The task: find the share of As replaced by P at which InAs (zinc blende) has a lattice parameter a of 6.10 Å, to within 0.01 Å. We compute with PET-MAD-S 1.6 in UPET. Only 0, 25, 50, 75 and 100 % are available as settings for the runs.

A first run at 100 % returns 5.90 Å. The run at the extreme setting returns a value below the target. This leaves settings on one side only, and the next candidate there is 50 %. It yields 6.00 Å. The last step went the right way but not far enough, so we go on to 25 %. It gives 6.05 Å. Still short of the target, we step further to 0 %, which returns 6.10 Å. That is close enough to the target 6.10 Å, and the search ends. It takes four runs in total.